# Finding a target density of states near the Fermi level among crystals of space group Pmmm that contain iridium

Among 8 crystals of space group Pmmm that contain iridium, we look for one with a density of states near the Fermi level of 0.272 states/eV per atom, within 0.030 states/eV per atom. We calculate candidates one by one with r2SCAN in VASP. Our starting point is the mean atomic mass of each candidate, listed below.

```
candidate   mean atomic mass (u)
AlNiCuIr                    85.4
NiPtIr2                    159.6
Al4Co2NiIr                  59.6
RhIr                       147.6
CoIrRuW                    134.0
InCuAgIr                   119.6
AlCoNiIr                    84.2
NbCoIrRu                   111.3
```

Earlier results on crystals of space group Pmmm that contain iridium point to a trend: where the mean atomic mass is higher, the density of states near the Fermi level is mostly higher. This trend guides the choice.

The first candidate is RhIr. It gives 1.079 states/eV per atom. We need a lower value, so we choose Al4Co2NiIr, with a lower mean atomic mass of 59.6 u. Its result is 0.276 states/eV per atom. That value matches the target, 0.272 states/eV per atom, and the search ends after two runs.